At what biaxial strain in the (0001) plane does the volume per atom of Se (P3_121) reach 26.04 Å³, within 0.09 Å³? We answer this with PBE+D3(BJ) calculations in CP2K. Pick from 0, +1.5, +3 and +4.5 %. Those are the only settings we can run.

We start at 0 %. The result is 24.30 Å³. With the value too low, we look to what we know: stretching a crystal usually gives it more volume. This points to +3 %, which gives 25.42 Å³. A straight line through the last two runs reaches the target at about +4.7 %. The nearest available setting is +4.5 %. It gives 26.01 Å³. At +4.5 %, the value is 26.01 Å³. That meets the target of 26.04 Å³. It took three runs.